The pressure required for a target lattice parameter a of Na4MnSN2 (P4/mmm)

For Na4MnSN2 (P4/mmm), the pressure is sought at which the lattice parameter a comes to 3.6793 Å within 0.0030 Å. The runs use PBEsol in VASP. Calculations are available only at the following settings: 0, 1.5, 3, 4.5 and 6 GPa.

The first run, at 0 GPa, gives 3.6925 Å.

The result is too high, and because pressure usually shortens the lattice parameters, the next setting is 1.5 GPa. It yields 3.6785 Å.

This is within the tolerance, which ends the search after two runs.